Thickness of a film with (101) faces and the density of states near the Fermi level of VMo4Si2Ge (I4/mcm)

HSEsol calculations in the unnamed code locate the thickness of a film with (101) faces that gives VMo4Si2Ge (I4/mcm) a density of states near the Fermi level of 0.47 states/eV per atom, within 0.01 states/eV per atom. Before these runs, r2SCAN relaxes each crystal structure. We can run calculations only at 4.3, 6.5, 8.6 and 10.8 Å.

The first run, at 8.6 Å, gives 0.49 states/eV per atom. The value exceeds the target. A single run gives no direction, so we try 10.8 Å next and get 0.56 states/eV per atom.

The change goes the wrong way. The next run, at 6.5 Å on the other side, gives 0.46 states/eV per atom. This is close enough to 0.47 states/eV per atom to meet the tolerance, so no further runs follow.